### Finding the thickness of a film with (001) faces at which PtRu2 (Immm) reaches a set density of states near the Fermi level

Calculations with PBE in VASP 6.6.1 determine at which thickness of a film with (001) faces the density of states near the Fermi level of PtRu2 (Immm) reaches 1.39 states/eV per atom, to within 0.02 states/eV per atom. The crystal structures were relaxed beforehand with PBEsol. Calculations are available only at 4.1, 8.2, 12.2 and 16.3 Å.

Run one, at 16.3 Å: 1.27 states/eV per atom. Starting from an end of the range gave a value that was too low. All remaining settings lie on one side, and 8.2 Å is next. The result is 1.60 states/eV per atom. The results at 8.2 Å and 16.3 Å bracket the target. A run at 12.2 Å gives 1.38 states/eV per atom. Result: 12.2 Å, giving 1.38 states/eV per atom, which meets the target after three runs.

The runs, in the order performed, are as follows.

| thickness (Å) | DOS within 0.2 eV of the Fermi level (states/eV per atom) |
|---|---|
| 16.3 | 1.27 |
| 8.2 | 1.60 |
| 12.2 | 1.38 |